# The minimum direct gap of crystals that contain aluminium: a targeted search

Which of 13 crystals that contain aluminium has a minimum direct gap of 1.85 eV, within 0.20 eV? The minimum direct gap was calculated for one candidate at a time with HSE03 in VASP. The crystal structures used here had previously been relaxed with r2SCAN.

The following table gives the previously known mean atomic mass for every candidate.

```
candidate,structure,mean atomic mass (u)
GaAlN2,P3m1,31.2
LuYAl2O6,P2_1/c,41.4
GaAl3N4,Cm,25.8
Al3Ga2AsP4,Imm2,41.9
Al3In2Sb2As3,R3m,77.9
SrHfAl2O6,P4/mmm,41.6
Al3InN4,Cm,31.5
AlGaIn2Sb4,R3m,101.7
AlSiP3,Pnma,29.6
Al7InN8,P-3m1,26.0
AlGaO3,Pnma,28.9
Al2InSb3,Imm2,89.0
AlGaAsP,R3m,50.7
```

Earlier results for crystals that contain aluminium show that those with a higher mean atomic mass mostly have a smaller minimum direct gap. This tendency guides the choice of the next candidate.

A first calculation on AlGaIn2Sb4 yields 0.25 eV. To raise the result, a candidate with a lower mean atomic mass is needed. Al3In2Sb2As3, at 77.9 u, gives 0.19 eV. Contrary to the rule of thumb, the result for Al3In2Sb2As3 moved away from the target, so the mean atomic mass is evidently not the only factor. The search continues. To raise the result, a candidate with a lower mean atomic mass is needed. AlGaAsP, at 50.7 u, gives 1.93 eV. The result falls within the tolerance, so this crystal is the one that was looked for, and the search ends after three runs.